# Finding a target Debye temperature among crystals that contain aluminium

The goal is a crystal with a Debye temperature of 579 K. A deviation of up to 10 K is accepted. There are 9 crystals that contain aluminium to choose from. We calculate them one by one with PBEsol in VASP 6.6.1.

Earlier calculations provide the mean nearest-neighbour distance for each candidate, as listed in the table.

\begin{tabular}{lr}
\hline
candidate & mean nearest-neighbour distance (Å) \\
\hline
Y2AlGaO6 (P-6m2) & 1.959 \\
AlGa2N3 (P3m1) & 1.920 \\
Al2InCuO4 (P-6m2) & 1.938 \\
Al6AsP5 (Cm) & 2.374 \\
AlGa2Ag3S6 (P31c) & 2.405 \\
AlGaAg2S4 (I-42m) & 2.334 \\
LuYScAlO6 (R3) & 2.009 \\
Al2GaInSb4 (Pm) & 2.677 \\
Al4BiSb3 (Pmm2) & 2.680 \\
\hline
\end{tabular}

For crystals that contain aluminium, a larger mean nearest-neighbour distance mostly goes with a lower Debye temperature. The search uses this trend to pick candidates.

We start with AlGaAg2S4. The calculated Debye temperature is 273 K. The value falls short of the target. A smaller mean nearest-neighbour distance is called for. AlGa2N3 has 1.920 Å and gives 683 K. By a straight line through the last two results, the target needs a mean nearest-neighbour distance of about 2.025 Å. We pick LuYScAlO6, whose mean nearest-neighbour distance of 2.009 Å is closest. It gives 527 K. The last two results suggest, on a straight line, a mean nearest-neighbour distance of about 1.979 Å. So Y2AlGaO6 comes next, with 1.959 Å. It gives 574 K. This crystal meets the target of 579 K. No more candidates need testing.